Sought: a crystal among 10 crystals of three elements whose linear thermal expansion coefficient at 300 K is 7 ×10⁻⁶/K, within 1 ×10⁻⁶/K. The linear thermal expansion coefficient at 300 K is obtained with PBEsol in VASP 6.6.1, for one candidate at a time. The Debye temperature of each candidate, known from earlier calculations, is listed in the following table.

| candidate | elastic Debye temperature (K) |
|---|---|
| BaSr3Te4 (Pm-3m) | 199.2 |
| LiZnSb (half-Heusler) | 285.1 |
| CaCd3O4 (Pm-3m) | 408.9 |
| Sc3HfN4 (Pm-3m) | 760.9 |
| TaV2N3 (R32) | 799.0 |
| Sc3AlN4 (Imm2) | 648.1 |
| Sc4CuRu3 (Im-3m) | 382.9 |
| MgGeN2 (I-42d) | 619.2 |
| Al3InP4 (P-4m2) | 438.6 |
| AlIn2N3 (P3m1) | 454.3 |

Earlier results for crystals of three elements show that those with a higher Debye temperature mostly have a smaller linear thermal expansion coefficient at 300 K. This was used to guide the choice of candidates.

The first candidate is LiZnSb, and its linear thermal expansion coefficient at 300 K comes out as 17 ×10⁻⁶/K.

The last value lies above the target. Moving to a higher Debye temperature, Sc3AlN4 (648.1 K) is calculated, and 7 ×10⁻⁶/K is obtained.

The target of 7 ×10⁻⁶/K is matched within the tolerance by this crystal, and the search was closed after two runs.